Question: at which biaxial strain in the (001) plane does the mean nearest-neighbour distance of LaS (rock salt) reach 2.8896 Å, within 0.0040 Å? The answer is obtained from PBE calculations in VASP. Calculations are available only at -2.4, -1.6, -0.8 and 0 %.

Starting at 0 %, the value obtained is 2.9388 Å.
It is known that stretching a crystal usually moves its atoms apart. As the value so far is too high, the search continued with -0.8 %. The result was 2.9153 Å.
A straight line through the last two runs reaches the target at about -1.67 %. The nearest available setting is -1.6 %, which gives 2.8918 Å.
This is within the tolerance of the target, and the search ends.